Target band gap for GeSn (Pmma): search over thickness of a hydrogen-capped film with (100) faces

The aim is to find the thickness of a hydrogen-capped film with (100) faces at which the band gap of GeSn (Pmma) reaches 0.849 eV, within 0.050 eV. This is determined by calculations with LDA in CP2K 2026.2. Calculations are available only at the following settings: 4.3, 6.5, 8.6 and 10.8 Å.

At 4.3 Å, the first run yields 1.577 eV.

The first run used the extreme setting at one end of the available range, and its value was already too high. Only settings on one side of it could therefore bring the value down, and the next run used 8.6 Å, which gave 0.822 eV. This lies within the tolerance of the target value, and the search ends here.